Using r2SCAN in VASP 6.6.1, we calculate the ionisation energy of 11 films with (010) faces, one at a time, until we find one at 4.93 eV within 0.10 eV. Before these calculations, all structures were relaxed with PBEsol.

Earlier calculations provide the band gap of every candidate, as listed here.

```
candidate        crystal structure    film  band gap (eV)
TiO2(010)                     Pbca  13.8 Å          2.685
In3SbAsP(010)                 Imm2   6.5 Å          0.345
AlIn2Sb2As(010)               Imm2  13.3 Å          0.877
Pb5Te3Se2(010)                C2/m  12.6 Å          1.190
GaIn2As3(010)                   Cc   6.3 Å          0.527
Ca2ZrSnS6(010)              P2_1/c  10.5 Å          1.167
Sb4Te5Se(010)                   Cm   8.5 Å          0.936
Nb2Te3(010)                   C2/m   3.6 Å          0.285
Si2GeSnC2(010)                  Cm   3.4 Å          1.578
ZrO2(010)                     Pnma   4.0 Å          5.309
CsPbI3(010)                   Pnma   4.8 Å          3.511
```

For films with (010) faces, earlier results point to a simple trend: the band gap and the ionisation energy tend to rise together, so a larger band gap mostly means a higher ionisation energy. That trend guides our choice.

1. Starting with AlIn2Sb2As(010), we find an ionisation energy of 4.81 eV.
2. The result is below the target. We therefore move to a larger band gap and try Sb4Te5Se(010) (0.936 eV), which gives 4.99 eV.

This is the crystal we were looking for.